### Searching crystals of space group Fm-3m for a target Debye temperature

Among 10 crystals of space group Fm-3m, the one with a Debye temperature of 368 K, within 10 K, is sought. The Debye temperature is calculated for one candidate at a time, with MACE-MPA-0 in MACE 0.3.16. Earlier work provides mean nearest-neighbour distance for each candidate, as listed in the following table.

\begin{tabular}{lr}
\hline
candidate & mean nearest-neighbour distance (Å) \\
\hline
NaScZr2O6 & 2.244 \\
Ba2ZrPbO6 & 2.303 \\
BaSrZr2O6 & 2.288 \\
K2TaI6 & 3.083 \\
MnCd2SiO6 & 1.972 \\
Fe3Co & 2.482 \\
Mn6AlGaC2 & 2.086 \\
Ca6Sb2AsN & 2.691 \\
Sr2TiReO6 & 2.149 \\
Cd2MoSiO6 & 1.998 \\
\hline
\end{tabular}

The choice is guided by earlier results for crystals of space group Fm-3m. In these, a larger mean nearest-neighbour distance mostly went with a lower Debye temperature. First, Mn6AlGaC2 is calculated. The result is 561 K. This is too high. So a crystal with a larger mean nearest-neighbour distance is taken next: Fe3Co, with 2.482 Å. It gives 535 K. The value is too high. The next candidate, Ca6Sb2AsN, has a larger mean nearest-neighbour distance (2.691 Å). For it, 303 K is obtained. The search ends without a match. From the results so far and the search rule, the wanted crystal should have a mean nearest-neighbour distance between 2.482 Å and 2.691 Å. No untried candidate falls in this range. The closest result was obtained for Ca6Sb2AsN, at 303 K.